Which of 12 crystals of space group Pm-3m that contain sulfur has a longitudinal speed of sound of 4.26 km/s, within 0.10 km/s? Candidates were calculated one at a time with PET-OMAD-S in UPET. Each candidate's mean atomic mass, known beforehand, is given in the table below.

| candidate | mean atomic mass (u) |
|---|---|
| Ca3PbS4 | 56.96 |
| Ba4SeS3 | 90.56 |
| Li8Se3S | 27.04 |
| Sr3CaS4 | 53.90 |
| LaY3S4 | 66.73 |
| La4Se3S | 103.08 |
| Cd3SnS4 | 73.02 |
| Na8SeS3 | 29.92 |
| Ba3SrS4 | 78.48 |
| Pb4Te3S | 155.46 |
| Ca4SO3 | 30.05 |
| Sc4SN3 | 31.74 |

Earlier results for crystals of space group Pm-3m that contain sulfur showed that those with a higher mean atomic mass mostly had a lower longitudinal speed of sound. This guided the choice of candidates.

First, Sc4SN3 was calculated: 9.08 km/s. Since the value exceeded the target, Pb4Te3S, with its higher mean atomic mass of 155.46 u, was taken next, giving 3.00 km/s. The value was below the target. A lower mean atomic mass was needed, and La4Se3S, at 103.08 u, gave 3.90 km/s. A straight line through the last two results put the target at a mean atomic mass of about 82.13 u. Of the candidates left, Ba3SrS4 came nearest, at 78.48 u, and gave 4.32 km/s. Its result matched 4.26 km/s within the tolerance, which made it the crystal looked for.